## Finding a crystal with a wanted band gap among crystals of space group C222 that contain oxygen

Among 8 crystals of space group C222 that contain oxygen, one with a band gap of 5.8 eV, within 0.1 eV, is sought. Candidates are calculated one at a time with LDA in GPAW 26.7.0. The crystal structures were relaxed beforehand with PBEsol. Already available for each candidate is its mean atomic mass, as follows.

<table>
<tr><th>candidate</th><th>mean atomic mass (u)</th></tr>
<tr><td>Zr2HfTiO8</td><td>45</td></tr>
<tr><td>Si2CO6</td><td>18</td></tr>
<tr><td>TiSi2O6</td><td>22</td></tr>
<tr><td>TaNb3O8</td><td>49</td></tr>
<tr><td>Si2GeO6</td><td>25</td></tr>
<tr><td>ZrSi2O6</td><td>27</td></tr>
<tr><td>HfSi2O6</td><td>37</td></tr>
<tr><td>Ge2SnO6</td><td>40</td></tr>
</table>

Earlier results for crystals of space group C222 that contain oxygen show that those with a higher mean atomic mass mostly have a smaller band gap, and this guides the choice.

First up is Si2GeO6, with a result of 4.5 eV.

Since the value is too low, Si2CO6 follows, with its lower mean atomic mass of 18 u. The result is 5.8 eV.

Its result matches the target of 5.8 eV within the tolerance, and the search stops after two runs.